**Dependence of the mean nearest-neighbour distance of GeS2 (single layer) on strain along the line at right angles to a shortest lattice vector under uniaxial stress**

The aim is to find the strain along the line at right angles to a shortest lattice vector under uniaxial stress at which the mean nearest-neighbour distance of GeS2 (single layer) reaches 2.2655 Å, within 0.0009 Å. This is determined with vdW-DF-cx calculations in SIESTA. Runs are available at -1.5, 0, +1.5 and +3 % and at no intermediate or further settings.

The first calculation is done at 0 % and gives 2.2740 Å.

So far the result is too high. From physics, stretching a crystal usually moves its atoms apart. Accordingly, -1.5 % was run next, and it gave 2.2661 Å.

Since this is close enough to 2.2655 Å, the search is complete.